The question is at which thickness of a film with (110) faces the electron affinity of Ga2AsP (I-42d) reaches 4.065 eV, within 0.010 eV. Calculations with HSE06@PBE in GPAW 26.7.0 are used to answer it. All calculations start from structures that had been relaxed with PBEsol. The accessible settings are limited to 5.9, 9.8, 13.7 and 17.7 Å.

At 17.7 Å, the first calculation gives 3.911 eV. The opening run, at an outermost setting, returned a value below the target. All remaining candidates lie on one side of it. The search continues with 13.7 Å, which gives 4.028 eV. The right direction is now known, but more is needed. The next run at 9.8 Å gives 4.059 eV. This lies within the tolerance of the target, and the search ends.